# Looking through crystals that contain germanium for the band gap we are after

Take 16 crystals that contain germanium. We look for a band gap of 4.8 eV, with a tolerance of 0.2 eV. We calculate one crystal after another with HSE06@PBE in GPAW. All structures had already been relaxed with PBEsol. The values here were calculated on those structures. For each candidate, the mean atomic mass is already known. Here it is:

<table>
<tr><th>candidate</th><th>mean atomic mass (u)</th></tr>
<tr><td>HfGe3O8 (Immm)</td><td>44</td></tr>
<tr><td>Cs2Ge2I3Br3 (Cm)</td><td>103</td></tr>
<tr><td>GeSn3O8 (P-4m2)</td><td>46</td></tr>
<tr><td>ZnCdGeSnO6 (R3)</td><td>47</td></tr>
<tr><td>Mg3ZnGe2O8 (P-3m1)</td><td>29</td></tr>
<tr><td>ZrGe2O6 (C222)</td><td>37</td></tr>
<tr><td>Cd2SiGeAs4 (I-4)</td><td>78</td></tr>
<tr><td>GeC (P-6m2)</td><td>42</td></tr>
<tr><td>HfGeSn2P4 (Cm)</td><td>77</td></tr>
<tr><td>Hf2SiGeO8 (P3m1)</td><td>49</td></tr>
<tr><td>Na3AlGeSe (Ima2)</td><td>41</td></tr>
<tr><td>Rb3AuGe4 (Pmmn)</td><td>93</td></tr>
<tr><td>ZrGeO4 (Pmn2_1)</td><td>38</td></tr>
<tr><td>SiGe (P6_3mc)</td><td>50</td></tr>
<tr><td>MgGePN (P3m1)</td><td>35</td></tr>
<tr><td>GeSn3O8 (P2)</td><td>46</td></tr>
</table>

We can lean on earlier results for crystals that contain germanium. In those, the band gap is mostly smaller where the mean atomic mass is higher. So we pick candidates with that in mind.

We start with SiGe. The result is 1.1 eV.

Too low. We move to Mg3ZnGe2O8, whose mean atomic mass is lower at 29 u. That gives 4.8 eV.

This meets 4.8 eV within the tolerance. So the search has found its crystal.